## Determination of the pressure that gave RbI (rock salt) the wanted density

The task was to find the pressure at which the density of RbI (rock salt) reached 4.1 g/cm³, within 0.1 g/cm³. This was determined with rSCAN calculations in GPAW 26.7.0. Runs were restricted to 0, 1.5, 3 and 4.5 GPa.

The search started at 0 GPa, which gave 3.5 g/cm³. The last result was too low. The next setting, 1.5 GPa, was chosen on the side indicated by the fact that pressure raises the density. It gave 3.9 g/cm³. The result moved toward the target without reaching it. The search continued to 3 GPa, which gave 4.2 g/cm³. That value lay within the tolerance, and the search was closed.